Goal: find the biaxial strain in the (010) plane at which the density of Si3Ge5 (Pm) reaches 4.26 g/cm³, within 0.01 g/cm³. Calculations with PET-MAD-S 1.6 in UPET 0.3.1 answer this. We can run at -1, 0, +1 and +2 %, nothing in between.

Starting at +1 %: 4.21 g/cm³. Stretching a crystal usually lowers its density. With the current value too low, that points to 0 %, which gives 4.27 g/cm³. Close enough to 4.26 g/cm³, and the search stops here. Between the runs, exactly 4.26 g/cm³ corresponds to about +0.17 %.